The elastic constant C44 of 8 crystals of space group P4_2/mnm that contain oxygen is to be calculated with CHGNet 0.3.0 in the chgnet package, one candidate at a time, until one meets 54.4 GPa within 2.0 GPa. The volume per atom of each candidate is known from earlier calculations and is listed in the following table.

| candidate | volume per atom (Å³) |
|---|---|
| GeO2 | 9.740 |
| In2MoO6 | 12.829 |
| TiO2 | 10.693 |
| HfO2 | 12.722 |
| SnO2 | 12.594 |
| SiO2 | 8.037 |
| Al2MoO6 | 9.963 |
| Ga2MoO6 | 10.777 |

For crystals of space group P4_2/mnm that contain oxygen, earlier results indicate that the elastic constant C44 is mostly lower where the volume per atom is larger, and the search made use of this.

Starting with SiO2, the calculated elastic constant C44 is 195.7 GPa. Since the result lies above the target, we turn to a crystal with a larger volume per atom, namely In2MoO6 (12.829 Å³), which yields 36.8 GPa. Following a linear estimate of about 12.298 Å³ for the volume per atom, we choose SnO2, the closest remaining candidate at 12.594 Å³, and obtain 54.1 GPa. That places it within the tolerance, and the search concludes after three runs.